**Which thickness of a film with (0001) faces brings the ionisation energy of AlGaO3 (R-3) to a set value**

At which thickness of a film with (0001) faces does AlGaO3 (R-3) have an ionisation energy of 6.585 eV, within 0.001 eV? To find out, we run WC calculations in GPAW at several settings. The calculations use crystal structures that had already been relaxed with another method, PBE. Here the available settings are 4.5, 8.9, 13.4 and 17.9 Å, and results exist for no others.

A first calculation at 4.5 Å yields 5.931 eV.

We started at one end of the available settings, and the value there is too low. Only the settings on the opposite side can help, so the next run uses 13.4 Å and yields 6.582 eV.

Since the last step helped without reaching the target, we continue in the same direction to 17.9 Å. The result is 6.585 eV.

This meets the target of 6.585 eV within the tolerance, which ends the search.